Searching crystals that contain oxygen for a given minimum direct gap

The task in this entry is to find, among 11 crystals that contain oxygen, one whose minimum direct gap is 4.730 eV within 0.200 eV. Each candidate is calculated separately with PBE in Quantum ESPRESSO 7.5. The structures used here had been relaxed beforehand with PBEsol, not with the method of the calculations themselves. The mean atomic mass of each candidate is already known and is listed below.

| candidate | structure | mean atomic mass (u) |
|---|---|---|
| InAsO4 | P3_121 | 42 |
| Nb2SnPb3O9 | P-3m1 | 71 |
| Ba2TaBiO6 | Fm-3m | 76 |
| Si3GeO8 | P321 | 24 |
| LaScO3 | P6_3/mmc | 46 |
| CO2 | P4_12_12 | 15 |
| SiO2 | P6_222 | 20 |
| Ba2HfPbO6 | P4/mmm | 76 |
| AlPO4 | P3_121 | 20 |
| MgCO3 | R-3c | 17 |
| BaSrZr2O6 | Fm-3m | 50 |

Among crystals that contain oxygen, a higher mean atomic mass has mostly gone with a smaller minimum direct gap in earlier results. I let this guide which candidate to try.

For SiO2, the first candidate, the result is 5.831 eV. Too high. I therefore pick InAsO4, whose mean atomic mass is higher at 42 u, and obtain 2.588 eV. A linear estimate from the last two results places the target near a mean atomic mass of 27 u. The closest remaining candidate is Si3GeO8 (24 u). It gives 4.601 eV. The search is complete after three runs, since this is the crystal sought.